At which strain along [11-20] under uniaxial stress does the uniaxial stress of HfSnS4 (P-3m1) come to 0.7 GPa, within 0.1 GPa? We answer this with calculations using PET-OMat-S+D3(BJ) in UPET 0.3.1. Only the settings -1, -0.5, +0.5 and +1 % were available for the calculations.

The search begins at -0.5 %, with a result of -0.6 GPa.

The value so far is too low. Since more stretching needs more tensile stress, the next setting should lie on the side that corrects this, so we try +0.5 %, which gives 0.7 GPa.

That is close enough to the target of 0.7 GPa, and the search stops after two runs.